GaInSb2 (P-4m2): setting the mean nearest-neighbour distance by strain along [100] under uniaxial stress

Using MACE with MACE-MPA-0, we look for the strain along [100] under uniaxial stress at which the mean nearest-neighbour distance of GaInSb2 (P-4m2) comes to 2.735 Å, to within 0.001 Å. Sampling is restricted to -2.4, -1.2, 0, +1.2 and +2.4 %, with nothing in between.

First run: 0 %, giving 2.742 Å.

It is known that stretching a crystal usually moves its atoms apart. With the current value too high, that points to −1.2 %, and the run there gives 2.735 Å.

The target of 2.735 Å is met within the tolerance, and the search is complete after two runs.